Among 12 crystals of space group C2, which has an effective hole mass of 0.89 mₑ, within 0.08 mₑ? We calculate the effective hole mass for one candidate after another with LAK in VASP. These calculations start from structures relaxed with PBE.

From earlier calculations, the candidates have the following band gap:

```
candidate   band gap (eV)
Li2TaNbO6             4.3
Y2TaNbO8              4.2
Mg2Ge2AsP3            2.0
Mg2Ge2As3P            1.6
SiGe3S8               2.2
Lu2TaNbO8             4.1
ScB3O6                4.9
Si3Pb2C5              2.2
Ge3Pb2C5              1.4
SnSiO4                3.1
TeSe5                 1.0
InB3O6                3.9
```

The choice is guided by a trend seen in earlier results for crystals of space group C2: a larger band gap mostly comes with a larger effective hole mass.

1. For Lu2TaNbO8, the first candidate, the calculation gives 1.81 mₑ.
2. The value exceeds the target, so the choice moves to a smaller band gap. SiGe3S8 (2.2 eV) gives 0.93 mₑ.

The search therefore ends with this crystal.